The aim here is a density of 5.333 g/cm³ for NiRuSi4 (R-3m), accurate to 0.010 g/cm³, and the setting to vary is the pressure. All runs use SevenNet-0 in SevenNet. It is worth stating the constraint explicitly: the only settings available for runs are 0, 2, 4 and 8 GPa.

The first calculation is done at 0 GPa. It gives 5.264 g/cm³. The value so far is too low. Since pressure raises the density, the next setting should lie on the side this indicates, and so we take 2 GPa, which gives 5.337 g/cm³.

That lies within the tolerance of the target, so the search ends here. Interpolated between the runs, the exact value of 5.333 g/cm³ would lie near 1.89 GPa.